Screening crystals of space group P3m1 for a set value of maximum zone-centre phonon frequency without LO shift

Among 13 crystals of space group P3m1, one is sought whose maximum zone-centre phonon frequency without LO shift equals 600.0 cm⁻¹ to within 20.0 cm⁻¹. Candidates are calculated one by one with PBEsol in the unnamed plane-wave code.

Known values of mean atomic mass for the candidates are listed below.

```
candidate,mean atomic mass (u)
Ag2AuSb,133.62
NbVBC,41.67
Zn3Se2S,64.36
CaZn5O6,38.58
MgZn3Se4,67.04
TiAl2Rh,51.19
NbGaN2,47.66
Cu2IF,68.25
AlGaInAs3,72.72
HfVWC3,74.88
Cd5HgTe6,127.35
GaInSbP,84.32
InTlSbN,113.74
```

In earlier results for crystals of space group P3m1, the mean atomic mass and the maximum zone-centre phonon frequency without LO shift mostly move in opposite directions: a higher mean atomic mass comes with a lower maximum zone-centre phonon frequency without LO shift. The search uses this.

The first candidate is NbVBC. Its maximum zone-centre phonon frequency without LO shift comes out as 675.1 cm⁻¹. The result exceeds the target. The next candidate should have a higher mean atomic mass, and TiAl2Rh, at 51.19 u, is chosen. It yields 342.2 cm⁻¹. A straight line through the last two results puts the target at a mean atomic mass of about 43.82 u. Of the remaining candidates, NbGaN2 is nearest, with 47.66 u. It gives 598.8 cm⁻¹. NbGaN2 meets the target with 598.8 cm⁻¹.